Adjusting biaxial strain in the (110) plane to set the density of Ba3Sr5Ti8O24 (P4/mmm)

The aim was a density of 5.357 g/cm³ for Ba3Sr5Ti8O24 (P4/mmm), with a tolerance of 0.020 g/cm³, reached by varying the biaxial strain in the (110) plane. All runs were done in VASP at the r2SCAN level. Runs were available for -1.5, 0, +1.5 and +3 %, and only for these.

At 0 %, the starting point, the result was 5.466 g/cm³.

The result up to this point was too high, and stretching a crystal usually lowers its density. The search accordingly moved to +3 %, where the value was 5.221 g/cm³.

The straight line through the last two points crossed the target at about +1.3 %. At +1.5 %, the nearest setting, the result was 5.347 g/cm³.

This result, 5.347 g/cm³ at +1.5 %, met the target, and the search stopped after three runs.